The aim is to find the biaxial strain in the (0001) plane at which AlGaInP3 (P3m1) has a volume per atom of 23.86 Å³, within 0.06 Å³. The volume per atom is calculated with GFN1-xTB in tblite. Runs are possible only at the following settings: -2, -1, 0, +1 and +2 %.

The search starts at 0 %, which gives 23.21 Å³. With the result too low, the search turns to the side indicated by physics: stretching a crystal usually gives it more volume. Accordingly, +1 % is run next and returns 23.53 Å³. By a linear estimate through the last two points, the target lies at about +2.0 %. The next run uses +2 % and yields 23.85 Å³. The value is within the tolerance. The search ends.